The workflow calculates the surface energy of 8 films with (10-10) faces, one at a time. It stops when a result lies within 0.1 J/m² of 2.9 J/m². The calculations use PET-MAD-S 1.6 in UPET. For each candidate, the mean nearest-neighbour distance is already known from earlier calculations. The table shows these values.

| candidate | crystal structure | film | mean nearest-neighbour distance (Å) |
|---|---|---|---|
| InAs(10-10) | wurtzite | 18.7 Å | 2.62 |
| CuAuSb2(10-10) | P-3m1 | 7.5 Å | 2.63 |
| TiNbC2(10-10) | R-3m | 3.6 Å | 2.05 |
| Mg2ZnO3(10-10) | P-3m1 | 7.8 Å | 1.95 |
| NaS(10-10) | P-62m | 17.7 Å | 2.47 |
| Pd2As(10-10) | P-62m | 5.8 Å | 2.49 |
| LiMg2(10-10) | R32 | 9.5 Å | 3.04 |
| Zr2HfCN2(10-10) | P-3m1 | 11.2 Å | 2.18 |

In earlier results for films with (10-10) faces, the mean nearest-neighbour distance and the surface energy mostly move in opposite directions. Candidates with a larger mean nearest-neighbour distance are therefore expected to have a lower surface energy. This guides the choice.

The search begins with Pd2As(10-10), which gives a surface energy of 1.0 J/m². The result lies below the target. The search moves to a smaller mean nearest-neighbour distance. The next candidate is Mg2ZnO3(10-10), with 1.95 Å. It yields 2.9 J/m². With 2.9 J/m², Mg2ZnO3(10-10) meets the target. In total, two runs were made.